Calculations with MACE-MPA-0 in MACE 0.3.16, made for one candidate at a time, are to find which of 14 arsenic-doped crystals that contain phosphorus has a change in volume per atom of 0.58 %, within 0.05 %.

For each candidate the distance to the site's neighbours is already known from earlier work of this kind and appears in the table that follows.

```
candidate   crystal structure                                                                defect  mean distance to neighbours (Å)
HfTiSbP                P6_3mc                                            As-doped, cell of 32 atoms                           2.5923
MgCdPI                   P3m1    As-doped, −1% biaxial strain in the (0001) plane, cell of 36 atoms                           2.5673
ZrOsP                   P-62m                                            As-doped, cell of 27 atoms                           2.6242
InPd5P                 P4/mmm                                            As-doped, cell of 28 atoms                           2.5050
AlGaIn4P6                P3m1                                            As-doped, cell of 36 atoms                           2.5298
GaAlP2                    R3m                                            As-doped, cell of 28 atoms                           2.4303
Na3AlP2                  Ibam                                            As-doped, cell of 24 atoms                           2.5291
GaInSbP                  Pmm2                                            As-doped, cell of 32 atoms                           2.6050
Li3P                 P6_3/mmc    As-doped, +2% biaxial strain in the (0001) plane, cell of 72 atoms                           2.6963
NiSi3P4                  Fmm2  As-doped, +0.75% biaxial strain in the (110) plane, cell of 32 atoms                           2.4048
InP                 rock salt                                            As-doped, cell of 54 atoms                           2.8323
AlGa2In2P5                 Cm                                            As-doped, cell of 30 atoms                           2.5017
ZnSnP2                  I-42d                                            As-doped, cell of 32 atoms                           2.4634
KPH2O4                   Fdd2                                            As-doped, cell of 32 atoms                           1.7284
```

The choice of candidates rests on earlier results for arsenic-doped crystals that contain phosphorus: in these, a larger distance to the site's neighbours usually comes with a smaller change in volume per atom. The search starts with As-doped MgCdPI, which gives 0.39 %. The result is too low. The next candidate therefore has a smaller distance to the site's neighbours: As-doped InPd5P, at 2.5050 Å, which gives 1.13 %. The result is too high. The next candidate therefore has a larger distance to the site's neighbours: As-doped AlGaIn4P6, at 2.5298 Å, which gives 0.57 %. The value matches 0.58 % within the tolerance, so this is the crystal sought.